**Selection by effective electron mass from crystals of two elements**

Target: effective electron mass of 0.08 mₑ (tolerance 0.02 mₑ). Candidates: 10 crystals of two elements. Method: r2SCAN, the unnamed code, one candidate per run.

Earlier calculations give the following band gap for each candidate.

| candidate | band gap (eV) |
|---|---|
| InP (zinc blende) | 1.03 |
| GeO2 (P4_12_12) | 4.20 |
| GeO2 (rutile) | 2.51 |
| SnO2 (P2_1/c) | 1.11 |
| GeSe2 (I-42d) | 1.99 |
| AcI3 (P6_3/m) | 3.32 |
| HfO2 (Pbcn) | 5.29 |
| ZnO (rock salt) | 1.57 |
| CaF2 (fluorite) | 8.03 |
| CaS2 (I4/mmm) | 1.49 |

Trend used for selection, valid for crystals of two elements: a larger band gap usually goes with a larger effective electron mass, according to earlier results.

First calculated: CaS2, with an effective electron mass of 0.59 mₑ. This is too high, so a crystal with a smaller band gap is next: InP, with 1.03 eV. It gives 0.07 mₑ. This crystal fits the search, which ends after two runs.